# Picking from crystals that contain silicon a crystal with the right elastic constant C11

Among 10 crystals that contain silicon, the aim was to find one whose elastic constant C11 is 332.3 GPa, give or take 10.0 GPa. Each candidate was calculated in turn with PBEsol, using SIESTA 5.4.2. Here are the formation energies of the candidates, as known from previous calculations:

| candidate | formation energy (eV/atom) |
|---|---|
| ScTaSi2O8 (I-4m2) | −3.064 |
| WSiGe (I4mm) | −0.184 |
| RuSi (P2_13) | −0.684 |
| LiCuSi (P-62m) | −0.099 |
| Si3Sn (R3m) | 0.131 |
| Hf2SiN4 (spinel) | −1.603 |
| SiSnC2 (R3m) | 0.441 |
| SiGe3 (P-4m2) | 0.012 |
| Si3Pb (P-4m2) | 0.309 |
| La3InSi (Pm-3m) | −0.193 |

Among crystals that contain silicon, a higher formation energy usually goes with a lower elastic constant C11, at least in earlier results. That steered which candidates I picked.

For ScTaSi2O8, the first candidate, the elastic constant C11 came out as 437.1 GPa. Being above the target, this pointed towards a higher formation energy, so I took RuSi next, with a formation energy of −0.684 eV/atom, and got 333.9 GPa. So this is the crystal in question, and the search ended after two runs.